We determine the strain along [100] under uniaxial stress at which the volume per atom of SnSiO4 (Cmmm) reaches 9.96 Å³ within 0.01 Å³, using r2SCAN calculations in VASP. Calculations are available only at the following settings: -1.6, -0.8, 0, +0.8 and +1.6 %.

Starting at 0 %, the calculation returns 9.86 Å³. The current value is too low. Since stretching a crystal usually gives it more volume, the next run uses +0.8 % and gives 9.91 Å³. A straight line through the last two runs reaches the target at about +1.60 %. The nearest available setting, +1.6 %, gives 9.96 Å³. With this result inside the tolerance, the search concludes after three runs.